**Finding the thickness of a film with (100) faces that gives InBi (P4/nmm) a chosen work function**

At which thickness of a film with (100) faces does the work function of InBi (P4/nmm) reach 4.115 eV, to within 0.006 eV? Calculations with PBEsol in Quantum ESPRESSO 7.5 are used to find out. A run may be requested at 7.3, 9.8, 12.2 and 14.7 Å, but not at any other setting.

The first run, at 14.7 Å, gives 4.131 eV. With the first setting already at the limit of the range and its result too high, every remaining candidate lies on one side. Next in line is 12.2 Å, with a result of 4.116 eV. The value lies inside the tolerance, so the search finishes with two runs.